## Locating the strain along [111] under uniaxial stress that yields a desired volume per atom for Mg2Si (antifluorite)

At which strain along [111] under uniaxial stress does the volume per atom of Mg2Si (antifluorite) reach 21.25 Å³, within 0.03 Å³? We answer this with PBEsol calculations in VASP. The accessible settings are restricted to -2.4, -1.2, 0, +1.2 and +2.4 %.

The first run, at 0 %, gives 21.08 Å³.

+1.2 % is chosen next because the value is too low and stretching a crystal usually gives it more volume. This run gives 21.25 Å³. The search is complete after two runs, since this value matches the target within the tolerance.